### Setting the lattice parameter c of NaAlBrN (R3m) through the choice of pressure

Task: find the pressure at which NaAlBrN (R3m) has a lattice parameter c of 20.53 Å ± 0.04 Å, using PBEsol in SIESTA 5.4.2. Only 0, 1, 2 and 3 GPa are available as settings for the runs.

A first calculation at 1 GPa yields 20.97 Å. The current result is too high. Because pressure usually shortens the lattice parameters, the step goes to 3 GPa. It gives 20.44 Å. With the target bracketed by 1 GPa and 3 GPa, the next setting is 2 GPa, which gives 20.66 Å. Neither 2 GPa nor 3 GPa, two neighbouring settings, gives a result within the tolerance, although 20.53 Å lies between their results. 3 GPa comes closest with 20.44 Å. The interpolated setting is about 2.6 GPa.